Here the task is to tune the pressure until the melting point of LiF (rock salt) is 1737 K, within 50 K. The runs are done with r2SCAN in VASP. Melting was simulated with a machine-learned potential, and the result corrected to r2SCAN. Keep in mind that runs exist for 0, 5, 10 and 20 GPa only.

The calculation at 0 GPa comes out at 1178 K. With 5 GPa, the next run gives 1631 K. This is the only direction left, because the first run used the last setting at one end of the range and its value was too low. We are closer now, but still short of the target. Going further to 20 GPa gives 2326 K. Since the results at 5 GPa and 20 GPa bracket the target, we try 10 GPa, which lies between them, and get 1886 K. The search ends without a match. The target of 1737 K lies between the results for 5 GPa and 10 GPa, which are neighbours among the available settings, and both miss the tolerance. Of the two, 5 GPa comes closest with 1631 K. Drawing a straight line between them puts the target at about 7.1 GPa.